This entry searches 13 crystals that contain nitrogen for one with a maximum zone-centre phonon frequency without LO shift of 642.3 cm⁻¹, allowing 30.0 cm⁻¹. I calculate candidates in turn with r2SCAN, using the unnamed code. The following table gives the known mean atomic mass for every candidate.

| candidate | mean atomic mass (u) |
|---|---|
| CuAg2C3S3N3 (Cm) | 37.79 |
| Ge3N4 (P6_3/m) | 39.13 |
| B2PN (P-4m2) | 16.65 |
| NaPN2 (I-42d) | 20.49 |
| AlGa4N5 (I-4m2) | 37.59 |
| In2PN (Pmn2_1) | 68.66 |
| B2AsN (P-4m2) | 27.64 |
| Y3InN4 (I4/mmm) | 54.70 |
| TiGeN2O (Cc) | 32.90 |
| Sc3InN (Pm-3m) | 52.74 |
| AlN (wurtzite) | 20.49 |
| Y3ZnN (Pm-3m) | 69.22 |
| Sc3InN4 (Pm-3m) | 38.21 |

For crystals that contain nitrogen, those whose mean atomic mass is higher have mostly had a maximum zone-centre phonon frequency without LO shift that is lower, according to earlier results. That guides which candidate comes next. The first candidate is Y3InN4, and its maximum zone-centre phonon frequency without LO shift comes out as 476.2 cm⁻¹. That is too low, so the next candidate should have a lower mean atomic mass: Sc3InN, with 52.74 u. It gives 476.6 cm⁻¹. The result is below the target. I turn to a crystal with a lower mean atomic mass, Ge3N4 (39.13 u), which gives 916.5 cm⁻¹. Summary after three runs: the search found no crystal. With 642.3 cm⁻¹ as the target, the search rule and the results in hand place the wanted mean atomic mass between 39.13 u and 52.74 u, and no remaining candidate has a value there. The closest result was 476.6 cm⁻¹, for Sc3InN.